Calculations with PBEsol in GPAW are used to find a suitable share of Mo replaced by Nb for Mo2SeS3 (single layer). The target is a lattice parameter a of 3.3300 Å. The tolerance is 0.0080 Å. Runs are possible only at the following settings: 0, 25, 50, 75 and 100 %.

The search starts at 0 %. The result is 3.1711 Å.

With 50 %, the second run gives 3.2646 Å. It is chosen because the first run, made at the end of the range, gave a value that is too low. Only one side of the range was left to search.

A linear estimate from the last two runs puts the target near 85 %. The closest setting that can be used is 75 %. It gives 3.2980 Å.

A straight line through the last two runs reaches the target at about 99 %. The nearest available setting is 100 %. The run at 100 % gives 3.3297 Å.

The run at 100 % gives 3.3297 Å. This meets the target of 3.3300 Å. The search took four runs.